Selecting from crystals that contain palladium by maximum zone-centre phonon frequency without LO shift

This section searches 9 crystals that contain palladium for a maximum zone-centre phonon frequency without LO shift of 252.10 cm⁻¹, within 9.00 cm⁻¹. Each candidate is calculated in turn with PET-OMat-S in UPET 0.3.1. Previous calculations provide the volume per atom of all candidates. The table below lists them.

| candidate | structure | volume per atom (Å³) |
|---|---|---|
| Ba2Pd4Ge3P | P4mm | 21.2 |
| Au3Pd3Sn2 | Pm | 18.0 |
| HfPd6Si3Ge3 | P-6m2 | 16.2 |
| Au3Pd2Pt2Rh | P2/m | 16.1 |
| Co2PdPt3Si3 | Amm2 | 13.8 |
| CoPdO2 | R-3m | 10.5 |
| Al2PdGe2 | P-3m1 | 18.4 |
| Y2CdPdSn4 | P4/mmm | 23.8 |
| Ni3Pd | I4/mmm | 12.0 |

The choice of candidates is guided by earlier results. For crystals that contain palladium, those with a larger volume per atom mostly have a lower maximum zone-centre phonon frequency without LO shift.

1. The first candidate is HfPd6Si3Ge3. Its maximum zone-centre phonon frequency without LO shift comes out as 366.79 cm⁻¹.
2. This is above the target. The next crystal is Al2PdGe2, whose volume per atom of 18.4 Å³ is larger. It gives 263.84 cm⁻¹.
3. This result is too high. A crystal with a larger volume per atom is therefore next. This is Ba2Pd4Ge3P, with a volume per atom of 21.2 Å³. It gives 251.94 cm⁻¹.

The tolerance is met. The search ends after three runs.